We determine the pressure at which HfTiN2 (Pmmn) has a density of 10.05 g/cm³. The tolerance is 0.01 g/cm³. Calculations use PET-MAD-S 1.6 as implemented in UPET 0.3.1. Calculations are available only at 0, 1.5, 3 and 4.5 GPa.

At 3 GPa, the first calculation yields 10.18 g/cm³. The current result is too high. It is known that pressure raises the density. This points to 1.5 GPa, which yields 10.12 g/cm³. The last two runs define a straight line. This line meets the target at about −0.2 GPa. We use 0 GPa, the nearest available setting, and obtain 10.05 g/cm³. It matches 10.05 g/cm³ within the tolerance. The search ends after three runs.

The runs described above are collected below in the order performed.

| pressure (GPa) | density (g/cm³) |
|---|---|
| 3 | 10.18 |
| 1.5 | 10.12 |
| 0 | 10.05 |